The volume per atom of Al3In2As3P2 (R3m) should reach 21.947 Å³, within 0.100 Å³. The pressure needed for this is found by r2SCAN calculations in the unnamed code. Runs can be made at 0, 2, 4 and 8 GPa and at no other settings.

Starting at 4 GPa, the result is 22.843 Å³. The current value is too high, and pressure lowers the volume per atom. The search therefore moves to 8 GPa, which yields 21.919 Å³. With the target of 21.947 Å³ met within tolerance, no further run is needed. The search took two runs. Interpolation between the runs places exactly 21.947 Å³ at about 7.88 GPa.